Objective: find the biaxial strain in the (0001) plane at which the density of LuB2 (P6/mmm) reaches 9.947 g/cm³ within 0.010 g/cm³. Each run is a PET-MAD-S 1.6 calculation in UPET. Runs are available only at the following settings: -1.5, -1, -0.5 and 0 %.

Starting at 0 %, the result is 9.869 g/cm³. As stretching a crystal usually lowers its density, a value that is too low indicates on which side to continue. The next run uses -1 % and yields 10.029 g/cm³. A straight line through the two most recent results crosses the target at approximately -0.49 %. Calculated at -0.5 %: 9.948 g/cm³. This is within the tolerance, and the search ends.